This section finds the pressure at which the lattice parameter c of Ru (hcp) comes to 4.2474 Å, within 0.0020 Å, using calculations with PET-MAD-S 1.6 in UPET. Calculations are available only at 0, 2.5, 5 and 10 GPa.

The first run, at 2.5 GPa, gives 4.2587 Å. So far the value is too high. It is known that pressure usually shortens the lattice parameters, and this points to 10 GPa as the next setting. The calculation there gives 4.2265 Å. A linear estimate from the two latest runs gives about 5.1 GPa. Running at 5 GPa, the closest available setting, yields 4.2476 Å. The target is reached within the tolerance, and the search finishes here.